Searching crystals that contain hafnium for a target volume per atom

Which of 12 crystals that contain hafnium has a volume per atom of 14.95 Å³, within 0.50 Å³? The volume per atom is calculated with PET-MAD-S 1.6 in UPET, one candidate at a time. Known values of the mean atomic mass for the candidates are listed here.

```
candidate  structure  mean atomic mass (u)
Hf2TaNbV8        R3m                    87
ZrHfSe4         Cmmm                    98
Zr2Hf2PC3       R-3m                    76
K2Hf2O5         Pnna                    57
HfMoH2O6         R-3                    37
Hf5GeN8           Pm                    77
Li8HfO6          R-3                    22
ZrHf3N4       I4/mmm                    85
ZrHf5N6         P2/m                    89
Zr3Hf3C5N       P31m                    74
BaHfCCl          R3m                    91
Hf2W            Cmmm                   180
```

The choice of candidate rests on a trend from earlier results for crystals that contain hafnium. Those with a higher mean atomic mass mostly show a larger volume per atom. We start with BaHfCCl and obtain 20.64 Å³. This is too high, so the next candidate has a lower mean atomic mass: K2Hf2O5, at 57 u. It gives 15.00 Å³. The match is within the tolerance, so the search over crystals is complete.